The question here is which biaxial strain in the (001) plane brings the band gap of CsRbSiI5Br (Imm2) to 1.118 eV, within 0.007 eV. We answer it with HSE06@PBE calculations in GPAW. The atomic positions and cell shapes come from an earlier relaxation with r2SCAN. Results can be obtained for 0, +0.8, +1.6 and +2.4 % and nothing in between.

The search opens at 0 %, with a result of 1.048 eV.

The opening run sat at one end of the range of settings, and its value was too low. With only one direction left to explore, we move to +0.8 %, which produces 1.116 eV. That is close enough, and the search ends.